### Finding a match for a specified mean nearest-neighbour distance among crystals that contain cobalt

The goal was to identify which of 9 crystals that contain cobalt has a mean nearest-neighbour distance of 1.4411 Å to within 0.0200 Å. For this purpose, the mean nearest-neighbour distance was calculated with r2SCAN in VASP, one candidate after another.

The known values of the mean atomic mass for the candidates are collected in the following table.

| candidate | structure | mean atomic mass (u) |
|---|---|---|
| TaNbCo4 | Pmma | 84.9 |
| Fe3Co2Ni7 | P-4m2 | 58.0 |
| V3GaCo4 | I4/mmm | 57.3 |
| Mg4Zn2CoNiF16 | P-1 | 27.1 |
| FeCo2 | P-6m2 | 57.9 |
| Co2NiPt | Pmmm | 92.9 |
| CoCO3 | R-3c | 23.8 |
| Al4CoIr | P4/mmm | 59.8 |
| VCoSi | half-Heusler | 46.0 |

The choice of candidates was guided by earlier results for crystals that contain cobalt, in which a higher mean atomic mass mostly goes together with a larger mean nearest-neighbour distance. The first candidate, Co2NiPt, gives a mean nearest-neighbour distance of 2.4476 Å. This is above the target, so we turned to a crystal with a lower mean atomic mass, namely Mg4Zn2CoNiF16 (27.1 u), which gives 1.9829 Å. The value exceeds the target, and we therefore selected CoCO3, whose mean atomic mass of 23.8 u is lower. Its calculation gives 1.4520 Å. This crystal is therefore the one sought, and the search ended after three runs.